## Which of the films with (100) faces has the wanted ionisation energy?

This search covers 11 films with (100) faces. The target is an ionisation energy of 6.3 eV, within 0.2 eV. We run HSE06@PBE in GPAW for one candidate at a time. Structure relaxation was a separate step. It used another method, PBEsol.

The table below shows the band gap for each candidate. These values come from earlier calculations.

```
candidate        crystal structure    film  band gap (eV)
Sr4Sb2O(100)                I4/mmm   9.9 Å          0.891
K3AuGe4(100)                  Pmmn  16.4 Å          0.611
MgPbO2(100)                 P4/nmm   4.0 Å          2.792
TaNO(100)                     C2/m  18.6 Å          3.642
ZrGeO4(100)                   C2/m   5.6 Å          5.320
Ga2SeS(100)                 Pmn2_1   7.5 Å          2.073
GeO2(100)                 P4_12_12   5.0 Å          5.433
YAlO3(100)                    Pnma   5.3 Å          4.854
AlInAg2Se4(100)                I-4  12.0 Å          1.295
Ga3As2P(100)                  Imm2   7.9 Å          1.706
BaTa2O6(100)                  Pbam   6.1 Å          4.769
```

Which candidate comes next? For films with (100) faces, earlier results help. A larger band gap there mostly means a higher ionisation energy. The search begins with TaNO(100), which gives 7.6 eV. The result is too high. Next comes a crystal with a smaller band gap. We take Ga2SeS(100) (2.073 eV) and get 6.3 eV. This value is close enough to 6.3 eV. We have found our crystal.